### Adjustment of pressure to reach a target volume per atom in Zn2Cd3Sn3O8 (P4mm)

The search concerns Zn2Cd3Sn3O8 (P4mm) and asks which pressure brings its volume per atom to 13.88 Å³, within 0.10 Å³. The answer is obtained from vdW-DF-cx calculations in SIESTA. Calculations are available only at 0, 1, 2, 3 and 4 GPa.

The first run, at 0 GPa, gives 15.30 Å³. Pressure lowers the volume per atom, as is known. As the value so far is too high, the search continues with 2 GPa, which produces 14.13 Å³. The direction of the last step was correct, but its size was not sufficient. A run further on, at 3 GPa, yields 13.85 Å³. The result meets the target of 13.88 Å³ within the tolerance, so the search stops after three runs. Interpolated between the calculated points, exactly 13.88 Å³ would be attained at about 2.89 GPa.